## Finding the pressure that gives CsF (rock salt) the wanted minimum direct gap

For CsF (rock salt), we want the pressure at which its minimum direct gap equals 5.645 eV within 0.008 eV. Runs with PBE in FLEUR settle this. The calculations start from structures that had already been relaxed with PBEsol. Only the settings 0, 1, 2 and 3 GPa were available for the calculations.

Starting with 0 GPa, we get 5.754 eV.

Because the starting setting was already at the edge of the range, a result that is too high leaves the search with only one direction to move in. Trying 2 GPa next gives 5.646 eV.

With this result inside the tolerance, we can stop the search.